Calculations with r2SCAN in the unnamed plane-wave code are performed on one candidate at a time to find which of 13 point defects in crystals that contain tin has a change in volume per atom of 1.136 %, within 0.100 %. Values of the distance to the site's neighbours are available from earlier calculations for all candidates and are collected in the table below.

| candidate | crystal structure | defect | mean distance to neighbours (Å) |
|---|---|---|---|
| SnO2 | Pbcn | As-doped, cell of 24 atoms | 2.2856 |
| SnPb4TeSe4 | Cm | Al-doped, cell of 30 atoms | 2.6742 |
| Cu2ZnSnS4 | I-4 | Y-doped, cell of 32 atoms | 2.5872 |
| BaSn3S4 | Pm | In-doped, cell of 32 atoms | 2.6136 |
| Cu2ZnSnSe4 | I-42m | Y-doped, cell of 32 atoms | 2.7056 |
| Si4Ge5Sn | R3m | Al-doped, cell of 40 atoms | 2.4469 |
| Ge2Sn3 | Cm | 25% Si | 2.9908 |
| ZnSnSb2 | I-42d | Al-doped, cell of 40 atoms | 2.6838 |
| Au5Sn | R32 | Cu-doped, cell of 24 atoms | 2.8961 |
| Si3Ge3SnC | Pmm2 | 8.33% Al | 2.2086 |
| SrSnO3 | Pnma | 25% In | 2.1362 |
| Ge3SnTe3Se | Pm | Cu-doped, cell of 32 atoms | 3.0514 |
| SnS | Pnma | Se-doped, cell of 32 atoms | 2.7549 |

The choice of candidates was guided by earlier results for point defects in crystals that contain tin, according to which those with a larger distance to the site's neighbours mostly show a smaller change in volume per atom. The search is begun with Al-doped SnPb4TeSe4, giving -2.159 %. To raise the result, a crystal with a smaller distance to the site's neighbours is selected: As-doped SnO2 (2.2856 Å). Its calculation yields 8.859 %. From a straight line through the last two points, the target is expected near a distance to the site's neighbours of 2.5580 Å. Among those remaining, Y-doped Cu2ZnSnS4 (2.5872 Å) is nearest, and its calculation gives 1.140 %. The target of 1.136 % is reached within the tolerance, and the search was completed after three runs with this crystal.